The question is at which strain along [001] under uniaxial stress the band gap of HfTiO4 (I-4m2) comes to 4.583 eV, within 0.007 eV. The runs use GLLB-SC in GPAW. The structures used here come from a relaxation with PBEsol. That step came first. Runs are possible only at 0, +1, +2 and +3 %.

The first run, at 0 %, gives 4.451 eV. The value from the first run is too low. That run used an extreme setting, so only one direction is left. We take +1 % next. The result is 4.495 eV. A straight line through the last two runs reaches the target at about +3.0 %. The nearest available setting is +3 %. It gives 4.585 eV. The target 4.583 eV is met within the tolerance. The search ends here.